# Search for a target effective hole mass among crystals of three elements

Among 10 crystals of three elements, one with an effective hole mass of 1.2 mₑ within 0.1 mₑ is sought. Each candidate is calculated separately using r2SCAN in VASP. The table below lists the band gap of each candidate, taken from earlier calculations.

| candidate | structure | band gap (eV) |
|---|---|---|
| Tl3BiCl6 | Fm-3m | 1.847 |
| Si4Ge5Sn | Imm2 | 0.462 |
| Al3P2N | Imm2 | 0.686 |
| ZrPtGe | half-Heusler | 1.361 |
| Mg3Hg2Te5 | I-4m2 | 1.041 |
| NaSbN2 | R-3m | 2.179 |
| Ge7Te6Se | R3 | 0.614 |
| ZrTi3O8 | P2 | 3.195 |
| Mg4Cd3O7 | C2/m | 1.602 |
| SrMg2N2 | P-3m1 | 2.421 |

Earlier results for crystals of three elements show that those with a larger band gap mostly have a larger effective hole mass. This was used to guide the choice. The search begins with Si4Ge5Sn, which gives 0.1 mₑ. The result is too low, so a crystal with a larger band gap is chosen next: Mg4Cd3O7, with 1.602 eV. It gives 1.2 mₑ. With this result the search is complete: this crystal is the one required.